## VGaGeC (P3m1): mean nearest-neighbour distance against pressure

Question: at which pressure does the mean nearest-neighbour distance of VGaGeC (P3m1) reach 2.080 Å, within 0.001 Å? We answer this with PBEsol calculations in GPAW. Runs can be done at 0, 1.5, 3 and 4.5 GPa and nowhere else. Any answer has to come from one of these settings.

At 3 GPa, the first calculation gives 2.084 Å. The last result is too high. The relevant physics is that pressure usually brings the atoms closer together. 4.5 GPa lies on the side this suggests. Its result is 2.080 Å. The result falls within the tolerance. The search is done, with two runs in total.